The question here is at which share of Y replaced by In the density of YN (rock salt) reaches 8.16 g/cm³, within 0.10 g/cm³. We answer it with rev-vdW-DF2 calculations in CP2K. The available settings are limited to 0, 25, 50, 75 and 100 %.

Our first try is at 0 %, which gives 5.82 g/cm³. The value from the first run, made at one end of the range of settings, is too low. The remaining candidates all lie on one side of it. Taking 25 % next, we get 6.31 g/cm³. That moved toward the target without reaching it. The next run is further on, at 75 %, and gives 7.46 g/cm³. The step was in the right direction, so we keep going and run at 100 %. The result is 8.15 g/cm³. The result falls within the tolerance, so the search is finished after four runs.